### Locating the strain along [001] under uniaxial stress at which ZrTi7N4 (Amm2) reached the desired density

The question was at which strain along [001] under uniaxial stress the density of ZrTi7N4 (Amm2) would reach 5.15 g/cm³, within 0.01 g/cm³. Calculations with RPBE in SIESTA were used to answer it. No settings other than -3, -2, -1 and 0 % could be used for the runs.

The search began at -1 %, where the value came out at 5.08 g/cm³. Because stretching a crystal usually lowers its density, and the value up to this point was too low, -2 % was taken as the next setting. It yielded 5.11 g/cm³. The last two runs, joined by a straight line, pointed to about -3.3 %. The next run was therefore made at -3 %, the nearest setting available, and gave 5.14 g/cm³. This lay within the tolerance of the target, and the search ended there after three runs.